Selection from crystals that contain strontium for a given maximum zone-centre phonon frequency without LO shift

Search among 15 crystals that contain strontium for a maximum zone-centre phonon frequency without LO shift of 254 cm⁻¹ within 20 cm⁻¹, calculating one candidate at a time with MACE-MPA-0 in MACE.

From earlier calculations, the candidates have the following bulk moduli.

```
candidate            structure  bulk modulus (GPa)
Sr2HfFeO6                Fm-3m              107.60
Rb5Sr2As3               I4/mmm               17.04
Sr2SnBiP2                 P4mm               35.62
BaSrAl2As2                  Pm               43.23
Sr3NbGaO7                 I4mm               95.92
BaSrRhO4                  I4mm               99.36
Cs2Sr2Br3Cl3             P-4m2               19.33
SrPt3O6                   Cmmm              165.90
SrHfSi3O9                P-6c2              103.08
Sr2TiGeO6                Fm-3m              167.68
SrMnIn2                 I4/mmm               31.86
SrNbO3        cubic perovskite              172.46
Sr2TiOsS6                 I4/m               77.72
SrCd2SbP                  P3m1               41.75
SrTaRu2Si2                P4mm               71.65
```

In earlier results for crystals that contain strontium, the maximum zone-centre phonon frequency without LO shift is mostly higher when the bulk modulus is higher. This is used to pick candidates.

1. Run 1 is SrTaRu2Si2, with maximum zone-centre phonon frequency without LO shift at 331 cm⁻¹.
2. This is too high, so a crystal with a lower bulk modulus is taken next: BaSrAl2As2, whose bulk modulus is 43.23 GPa. It gives 264 cm⁻¹.

This crystal lies within tolerance of the target, and the search is complete.